The lattice parameter a of GaAl3N4 (P-4m2) depends on the pressure. We look for the pressure that gives 3.09 Å, within 0.01 Å. For this we run MACE-MPA-0+D3(BJ) calculations in MACE. The runs are limited to 0, 5, 10, 15 and 20 GPa.

We begin with 0 GPa. This gives 3.12 Å.

So far the result is too high. Since pressure usually shortens the lattice parameters, we move to 10 GPa. The result is 3.07 Å.

By a straight line through the last two points, the target lies at about 6.0 GPa. We run at 5 GPa, the nearest setting. This gives 3.09 Å.

The result agrees with 3.09 Å within the tolerance. The search ends after three runs.